The effective hole mass of crystals of space group C2/m that contain selenium and the search for a wanted value

Which of 10 crystals of space group C2/m that contain selenium has an effective hole mass of 0.55 mₑ, within 0.04 mₑ? To answer this, PBE calculations are run in Quantum ESPRESSO 7.5 on one candidate after another.

The following table collects the band gap of every candidate, taken from earlier calculations.

| candidate | band gap (eV) |
|---|---|
| Cd2SeSO8 | 2.0 |
| La4SeSO4 | 2.7 |
| Mg3Sn2PbSe6 | 0.6 |
| Mg3SnPb2Se6 | 0.7 |
| Mg4ZnSe5 | 1.0 |
| Ba2LaNbSe6 | 0.4 |
| RbKLa2Se4 | 2.3 |
| NaCrSe2 | 0.7 |
| MgBiSbSe4 | 1.0 |
| TlBiSeS | 0.4 |

Earlier results for crystals of space group C2/m that contain selenium indicate that a larger band gap mostly goes together with a larger effective hole mass. The choice of candidates was based on this.

The first candidate is Mg3Sn2PbSe6, and its effective hole mass comes out as 0.23 mₑ.

Since the result lies below the target, the next candidate should have a larger band gap. This is Mg4ZnSe5, with 1.0 eV, and its calculation gives 0.53 mₑ.

Since this lies within the tolerance, the crystal in question is the one sought, and the search stops after two runs.